# Screening films with (010) faces by electron affinity

Looking for an electron affinity of 4.29 eV within 0.10 eV among 12 films with (010) faces, calculating one candidate at a time with optB86b-vdW in VASP 6.6.1. All geometries had been relaxed with PBEsol before this step. For a start, here is the band gap of each candidate from earlier calculations.

```
candidate,crystal structure,film,band gap (eV)
Mg2SeS(010),Pmmn,21.3 Å,2.0
BaCSNCl(010),P2_1/m,6.9 Å,3.7
Ga3InN4(010),Cm,8.2 Å,1.1
Ge2SiN4(010),P2_1/m,7.6 Å,0.9
MgZnO2(010),Pmc2_1,11.2 Å,1.7
CsHClF(010),Ima2,10.3 Å,4.8
GeSnTe2(010),Cm,8.6 Å,0.4
Mg2SnS3(010),Immm,5.5 Å,2.1
CsPbBr3(010),Pnma,9.1 Å,3.2
Ga2Se3(010),Cc,17.5 Å,1.2
Ge2TeS(010),Cm,11.9 Å,0.7
SiGe3(010),Imm2,"19.6 Å, H-capped",0.2
```

For films with (010) faces, past results show band gap and electron affinity mostly moving in opposite directions: a larger band gap, a smaller electron affinity. That steers the search. Run 1 is MgZnO2(010), and the electron affinity comes out as 3.58 eV. Too low, so we chose Ge2TeS(010), with a smaller band gap of 0.7 eV. It gives 4.21 eV. That matches 4.29 eV within the tolerance, so this is our crystal.